Searching crystals that contain rhenium for a target longitudinal speed of sound

Sought: a crystal among 8 crystals that contain rhenium with a longitudinal speed of sound of 5.944 km/s, to within 0.200 km/s. Calculations use r2SCAN in VASP, one candidate after another. From earlier calculations, the volume per atom of every candidate is already known.

```
candidate  structure  volume per atom (Å³)
ReO3       ReO3 type                13.350
Os7Re          P-6m2                14.114
K2ReI6         Fm-3m                40.896
K2ReBr6        Fm-3m                31.713
OsRe            Pmma                14.339
Cs2ReCl6       Fm-3m                30.893
OsRe7          P-6m2                14.609
ReMoO6          P4mm                13.550
```

Within crystals that contain rhenium, volume per atom and longitudinal speed of sound mostly move in opposite directions in earlier results, with a larger volume per atom giving a lower longitudinal speed of sound. This guides which candidate comes next.

1. ReO3 comes first. Its longitudinal speed of sound is 7.727 km/s.
2. That is too high, so a crystal with a larger volume per atom comes next: OsRe7, with 14.609 Å³. It gives 5.593 km/s.
3. That lies below the target. Choosing a smaller volume per atom leads to ReMoO6, at 13.550 Å³, which gives 7.485 km/s.
4. The result is too high. Next is OsRe, whose volume per atom is larger at 14.339 Å³, and it gives 5.866 km/s.

This crystal meets the target within the tolerance, which ends the search.